A target volume per atom among crystals that contain molybdenum

Let's search 14 crystals that contain molybdenum for one whose volume per atom comes to 23.1 Å³, within 0.4 Å³, calculating one candidate at a time with r2SCAN+rVV10 in the unnamed plane-wave code.

Here is the mean atomic mass of each candidate, which is already known:

```
candidate,structure,mean atomic mass (u)
MoTeSe,P-6m2,101
Nb2V3Mo,R-3m,72
ZrMo3N4,P-6m2,54
AlOs2Mo,Heusler,126
NbMoSe4,Cm,84
MoO3,P6/mmm,36
WMoO6,Pmn2_1,47
WMoS4,Pmma,68
WMo3Se8,P-6m2,92
WMoTe4,Cmm2,132
Ti2AlMo,Heusler,55
WMoO6,Pm,47
Ti3Cu2Mo,P4/mmm,61
CdMoTeO6,P-42_1m,48
```

Earlier results for crystals that contain molybdenum show that those with a higher mean atomic mass mostly have a larger volume per atom, so we use that to choose.

We start with NbMoSe4, whose volume per atom comes out as 21.2 Å³. Below the target. Next is MoTeSe, whose mean atomic mass is higher at 101 u, giving 23.0 Å³. That matches 23.1 Å³, so the search ends here after two runs.